Finding the biaxial strain in the (100) plane that gives Fe4Co3Pt (P4/mmm) a chosen strain normal to the plane

At which biaxial strain in the (100) plane does the strain normal to the plane of Fe4Co3Pt (P4/mmm) come to 3.53 %, within 0.30 %? We determine this with PBE in VASP. Only the settings -2, -1, +1 and +2 % are open to calculation.

We start at +1 % and obtain -1.49 %. So far the result is too low, and a crystal that is stretched in a plane usually gets thinner across it. The search therefore continues with -2 % and obtains 3.67 %.

This lies within the tolerance of the target, so the search ends. An interpolation between the runs places exactly 3.53 % at about -1.92 %.